Using PBE in VASP 6.6.1, I looked for the pressure that brings the Fermi velocity of NbB2 (P6/mmm) to 8.191 ×10⁵ m/s, to within 0.020 ×10⁵ m/s. Keep in mind that we can run it at 0, 2.5, 5 and 10 GPa, and at no other setting.

The first setting tried was 10 GPa, and it gave 8.426 ×10⁵ m/s. Next comes 5 GPa, with a result of 8.275 ×10⁵ m/s. The reason for this choice is that the first run, at an end of the available settings, gave a value that was too high, which leaves only one side open. Drawing a straight line through the last two results puts the target at roughly 2.2 GPa. The closest setting I could use was 2.5 GPa, and it gave 8.196 ×10⁵ m/s. That meets the target within the tolerance, so there was no need to go further. In all, the search used three runs.